**Status of the search among crystals that contain nickel for a wanted volume per atom**

I have 11 crystals that contain nickel to choose from, and I want one with a volume per atom of 9.1 Å³ within 0.2 Å³. I compute the volume per atom for one candidate at a time, with LDA in CP2K. The mean atomic mass of each candidate is already known and is listed below.

```
candidate	mean atomic mass (u)
Co3Ni5Si3Ge (Pm)	52.3
Al3Ni (R-3m)	34.9
Ni3Sn2Sb2 (C2/m)	93.9
ZnNiO2 (R-3m)	39.0
AlNiCu (P3m1)	49.7
ZrTi3Ni4Ge4 (P-43m)	63.3
ZnNi3 (Cu3Au type)	60.4
TiZnNi2 (Heusler)	57.7
Ni3Sb (P6_3/mmc)	74.5
Fe3NiP4 (Pm)	43.8
NiGe (R-3m)	65.7
```

Among crystals that contain nickel, earlier results show that a higher mean atomic mass mostly goes with a larger volume per atom. I let this guide which candidate to try.

Starting with NiGe, I get 12.3 Å³ for the volume per atom. The value is above the target. I therefore chose ZnNiO2, with its lower mean atomic mass of 39.0 u, and got 9.0 Å³. I therefore ended the search here, since this is the crystal I set out to find.